A target volume per atom among crystals with the rock-salt structure

The task: find, among 11 crystals with the rock-salt structure, a crystal whose volume per atom is 17.420 Å³ within 0.700 Å³. We run AFQMC in the unnamed code, one candidate at a time.

Listed below is the known mean atomic mass for each of the candidates.

```
candidate  mean atomic mass (u)
BeO                        12.5
MgS                        28.2
MgSe                       51.6
CdS                        72.2
MgTe                       76.0
MgO                        20.2
PbS                       119.6
SrO                        51.8
PbTe                      167.4
BaO                        76.7
CaO                        28.0
```

Among crystals with the rock-salt structure, a higher mean atomic mass has mostly gone with a larger volume per atom in earlier results. That guides which candidate we try. We start with BaO: 21.206 Å³. Too high. We move to a lower mean atomic mass and take MgSe, with 51.6 u, which gives 20.225 Å³. Since that is too high, we choose MgS, with a lower mean atomic mass of 28.2 u, and obtain 17.444 Å³. That is close enough to 17.420 Å³. This crystal is the answer, and the search took three runs.